## Screening crystals that contain selenium by band gap

We searched 14 crystals that contain selenium for one with a band gap of 2.047 eV, within 0.100 eV, computing the band gap of each candidate in turn with HSE06 in the unnamed code. The geometries used here come from earlier relaxations with r2SCAN.

The mean atomic mass, already known for every candidate, is listed below.

| candidate | mean atomic mass (u) |
|---|---|
| AlAgSe2 (I-42d) | 73.2 |
| SnPbSe2 (R-3m) | 121.0 |
| SnPb2TeSe2 (Immm) | 136.4 |
| Sn2Pb2TeSe2S (P4/mmm) | 121.2 |
| Sn2Se3S (C2) | 84.4 |
| ZnGaAuSe3 (Cm) | 94.8 |
| HgSe (wurtzite) | 139.8 |
| Cd3Se2S (C2/m) | 87.9 |
| AlAgTeSe (I2_12_12_1) | 85.4 |
| PbSe2 (I4/mcm) | 121.7 |
| Mg4TeSe3 (Pm-3m) | 57.7 |
| Si2Sn2Se7S (P1) | 73.2 |
| Al2Ag2TeSe3 (C2) | 79.3 |
| KNaSe (half-Heusler) | 47.0 |

Earlier results for crystals that contain selenium show that those with a higher mean atomic mass mostly have a smaller band gap, which guides the choice among these candidates. Starting with Sn2Se3S, we obtain 2.337 eV. The result exceeds the target, so the next choice was Cd3Se2S, with its higher mean atomic mass of 87.9 u. It gives 0.609 eV. The value is below the target, and the next candidate therefore has a lower mean atomic mass. For AlAgTeSe, with 85.4 u, the result is 2.055 eV. This lies within the tolerance around the target of 2.047 eV, so this crystal is the one sought, found after three runs.